Using PBE+D3(BJ) in VASP 6.6.1, we look for the strain along [001] under uniaxial stress at which TaW3Se6S2 (Pm) reaches a transverse strain of -0.026 %, allowing 0.007 % either way. Only a fixed set of settings is available for runs, namely -1.5, -0.75, +0.75 and +1.5 %.

Starting at -1.5 %, we get 0.073 %.

Given that a crystal that is stretched in one direction usually shrinks across it, and with the last value too high, the search moves on to +0.75 %. That run gives -0.031 %. With that, the result is inside the tolerance and no further runs are needed.